Among 14 crystals that contain iron, one with a minimum optical phonon frequency of 92.9 cm⁻¹ is sought. The tolerance is 4.0 cm⁻¹. Calculations run one by one with GPAW 26.7.0 and PBE. The bulk modulus of every candidate is known from earlier calculations. It is listed below.

```
candidate    structure  bulk modulus (GPa)
FeCu3       Cu3Au type               137.8
AlFeCo2         P4/mmm               187.4
TaNbAl2Fe4        R-3m               216.8
CdFeCo2        Heusler               151.4
GaFe3       Cu3Au type               172.8
AlFe2W         Heusler               240.4
FeSi2           P4/mmm               181.0
Fe3Si            Fm-3m               214.1
TaFe3            Fm-3m               210.9
FeSe2             Pnnm               120.4
FeSe         NiAs type                78.5
Fe3Pt       Cu3Au type               174.5
FeCo3       Cu3Au type               204.3
Fe3Sn            Fm-3m               144.1
```

This search draws on earlier results for crystals that contain iron. In those, the minimum optical phonon frequency was mostly higher when the bulk modulus was higher. The next candidate is chosen accordingly.

The first candidate is Fe3Si. Its minimum optical phonon frequency comes out as 257.5 cm⁻¹.

The value is too high. The search moves to a lower bulk modulus. For FeSe, with 78.5 GPa, the result is 91.0 cm⁻¹.

This is the crystal sought. The search stops after two runs.